Target: a minimum direct gap of 0.442 eV, within 0.080 eV, among 10 crystals that contain silicon. Calculations run one candidate at a time, with LDA in VASP. Volume per atom of each candidate, from earlier calculations:

| candidate | structure | volume per atom (Å³) |
|---|---|---|
| Hf3Si3N8 | P-6 | 13.14 |
| Si7Ge | P-43m | 20.12 |
| Li2MgSiSe3S | Cm | 21.42 |
| Si7Ge | R3m | 20.07 |
| Zn4Si3GeSb8 | P-4 | 26.77 |
| Si4Ge | C2/m | 20.31 |
| Si4GeSn5 | Imm2 | 26.54 |
| SiGe3 | P-6m2 | 21.78 |
| SiGe2 | Pmn2_1 | 21.29 |
| WSiGeO6 | P2 | 15.53 |

In crystals that contain silicon, volume per atom is a useful guide, since earlier results mostly pair a larger volume per atom with a smaller minimum direct gap.

A first calculation for SiGe3 gives 0.229 eV. That is below the target, so the next candidate should have a smaller volume per atom: Si4Ge, whose volume per atom is 20.31 Å³. It gives 0.791 eV. Linear estimate from the last two results: a volume per atom of about 21.22 Å³. Next is SiGe2 (21.29 Å³), the closest left, with 0.450 eV. That matches the target of 0.442 eV within the tolerance. Search done after three runs.